The biaxial strain in the (100) plane at which NiPd2PtSi2 (P-4m2) reaches a target density

At which biaxial strain in the (100) plane does the density of NiPd2PtSi2 (P-4m2) come to 10.07 g/cm³? We accept results within 0.01 g/cm³. The calculations use PBEsol in GPAW. The runs are limited to -1.5, -0.75, 0, +0.75 and +1.5 %.

The first run is at +1.5 %. It gives 9.86 g/cm³. It is known that stretching a crystal usually lowers its density. The current value is too low, so the next setting was 0 %. This run gave 9.97 g/cm³.

From the last two runs, a straight line puts the target near -1.36 %. We use -1.5 %, which is nearest. This gives 10.10 g/cm³. The results at -1.5 % and 0 % are on either side of the target. We try -0.75 %, which lies between them. This gives 10.03 g/cm³. -1.5 % and -0.75 % are neighbouring settings. Their results enclose the target of 10.07 g/cm³. Still, both miss the tolerance. The nearer result is for -1.5 %, at 10.10 g/cm³. A straight line between them meets the target at about -1.18 %.